Which biaxial strain in the (0001) plane gives Co2CuAg (R3m) the wanted density

At what biaxial strain in the (0001) plane does the density of Co2CuAg (R3m) come to 9.02 g/cm³ within 0.02 g/cm³? I determined this with SevenNet-0 calculations in SevenNet 0.13.0. The available runs cover -1, 0, +1 and +2 % and nothing in between.

My first calculation is at 0 %. It gives 9.26 g/cm³.

With the value too high, I used what is known from physics: stretching a crystal usually lowers its density. That pointed me to +2 %, and the run gave 9.03 g/cm³. That is within the tolerance, so I ended the search here after two runs.